## Finding a given electron affinity among films that contain germanium

The question is which of 11 films that contain germanium has an electron affinity of 5.7 eV, within 0.1 eV. The electron affinity is calculated with LDA in CP2K, one candidate at a time.

Earlier calculations give the band gap of each candidate, as listed in the table below.

| candidate | crystal structure | film | band gap (eV) |
|---|---|---|---|
| SiGe4(100) | C2/m | 11.4 Å, H-capped | 1.046 |
| GeSnTeSe(11-20) | R3m | 8.3 Å | 0.601 |
| Si3Ge2C(11-20) | P3m1 | 3.6 Å | 0.599 |
| SiGeO4(001) | P2_1/c | 9.3 Å | 2.556 |
| Ge2TeS(010) | Cm | 6.0 Å | 0.651 |
| SiGe2Sn(110) | I-42d | 4.2 Å, H-capped | 2.057 |
| SiGe2Pb(11-20) | P3m1 | 8.3 Å | 0.330 |
| Si3Ge(100) | Pmn2_1 | 5.8 Å, H-capped | 1.466 |
| Ge2SnN4(010) | P2_1/m | 8.0 Å | 0.265 |
| GePbTe2(100) | – | 12 Å, Pb at the surface | 0.607 |
| Ge2PbSe3(001) | – | 9 Å, Ge at the surface | 0.583 |

Earlier results for films that contain germanium show that those with a larger band gap mostly have a smaller electron affinity, and this guides the choice of candidates.

First to be calculated is SiGe4(100), which comes out at 3.4 eV.

That is too low, so a crystal with a smaller band gap is chosen next: SiGe2Pb(11-20), whose band gap is 0.330 eV. It gives 4.4 eV.

The value is too low, which points to a smaller band gap. The next choice, Ge2SnN4(010) at 0.265 eV, yields 5.7 eV.

This meets the target of 5.7 eV within the tolerance, so this crystal is the match, after three runs.